# Setting the volume per atom of Si (P6_3/mmc) through the share of Si replaced by C

Search over share of Si replaced by C for Si (P6_3/mmc), target volume per atom 15.013 Å³ within 0.700 Å³, using PET-OMat-S in UPET. Settings other than 0, 25, 50, 75 and 100 % cannot be run.

Beginning at 100 %: 5.736 Å³. With the first run at an end of the range and its value too low, only one direction is left. Running 50 % gives 10.503 Å³. A straight line through the last two runs reaches the target near 3 %. The nearest available setting is 0 %, which gives 20.420 Å³. A straight line through the last two results points to about 27 %. 25 % is the nearest setting and gives 14.998 Å³. That meets the target of 15.013 Å³ within tolerance after four runs. Search complete.